We ask at which strain along [010] under uniaxial stress the density of BaSrHf2O6 (P4/mmm) reaches 7.80 g/cm³, within 0.01 g/cm³, and answer this with calculations using PBE in VASP 6.6.1. Only the settings -2, -1, 0, +1 and +2 % enter the calculations, so the answer must come from among them.

We begin at 0 % and obtain 7.76 g/cm³. The search now has a value that is too low. Because stretching a crystal usually lowers its density, it turns to -2 %, and this run produces 7.84 g/cm³. Drawing a straight line through the two latest results puts the target near -1.0 %. At -1 %, the closest setting on offer, the result is 7.80 g/cm³. With this result inside the tolerance, the search concludes.